Which pressure brings the volume per atom of KScPb2O6 (Amm2) to 15.97 Å³? We accept results within 0.09 Å³. Each run is done with UPET at the PET-OMat-S level. The list of possible settings is fixed: 0, 4, 8 and 12 GPa. Runs at other settings are not possible.

The first run, at 12 GPa, gives 14.19 Å³.
The last result is too low. The relevant physics is that pressure lowers the volume per atom. 8 GPa lies on the side this suggests. Its result is 14.66 Å³.
Drawing a straight line through the last two results gives about −3.1 GPa. The next run is at 0 GPa, the nearest option. The result is 15.98 Å³.
That is within the tolerance of the target. The search ends here.